Which of the 11 crystals of space group R3m has a minimum direct gap of 3.722 eV, within 0.100 eV, is found by calculating candidates in turn with mBJ in VASP. The crystal structures had been relaxed with r2SCAN beforehand.

The following table lists the mean atomic mass of the candidates, which is known beforehand.

```
candidate    mean atomic mass (u)
Sc2AlIn2N5                  41.66
Zn3BeSeS3                   47.54
Al4P3N                      26.86
MgZn2S3                     41.87
TlGeI3                     131.54
Sc2In2BN5                   40.04
NaCNO                       16.25
Zn2BeS3                     39.33
RbGeI3                     107.76
AlInO3                      37.96
Ti4NiPt3Ge4                 93.83
```

Within crystals of space group R3m, earlier results show that candidates with a higher mean atomic mass mostly have a smaller minimum direct gap. The next candidate is chosen accordingly.

1. TlGeI3 is calculated first and gives 1.204 eV.
2. Since the value is below the target, we move to a lower mean atomic mass and take RbGeI3, whose mean atomic mass is 107.76 u. The result is 1.143 eV.
3. The rule of thumb fails for RbGeI3, whose result moved away from the target. So the mean atomic mass is not sufficient as a guide, and the search proceeds. To raise the result, Zn3BeSeS3 is taken next, with a lower mean atomic mass of 47.54 u. It gives 3.733 eV.

This crystal meets the target 3.722 eV within the tolerance, so it is the one sought. The search ends after three runs.